Calculations with PBEsol in Quantum ESPRESSO were run to find the strain along [110] under uniaxial stress that brought the maximum zone-centre phonon frequency without LO shift of TiO2 (I4_1/amd) to 616.98 cm⁻¹ within 0.80 cm⁻¹. Runs were possible only at -2, -1, 0, +1 and +2 %.

Run one was done at 0 % and gave 622.77 cm⁻¹. Too high. A further run at +2 % was made to establish the direction and returned 614.76 cm⁻¹.

A straight line through the last two runs reached the target at about +1.4 %. The nearest available setting was +1 %, which gave 618.78 cm⁻¹. The search ended without a match. +1 % and +2 % were adjacent settings whose results bracketed 616.98 cm⁻¹, yet both fell outside the tolerance. +1 % came closest at 618.78 cm⁻¹, and a straight line between the two results reached the target at roughly +1.4 %.